### Which biaxial strain in the (0001) plane yields the wanted density for Al3CuPt (P3m1)

At what biaxial strain in the (0001) plane does Al3CuPt (P3m1) have a density of 7.48 g/cm³, within 0.02 g/cm³? AM05 runs in VASP 6.6.1 are used to find out. The available settings are -1, 0, +1 and +2 %, and nothing in between can be run.

The first run, at 0 %, gives 7.37 g/cm³. Because stretching a crystal usually lowers its density, a value that is too low calls for a move toward -1 %. There the result is 7.48 g/cm³. Close enough to 7.48 g/cm³. The search stops after two runs.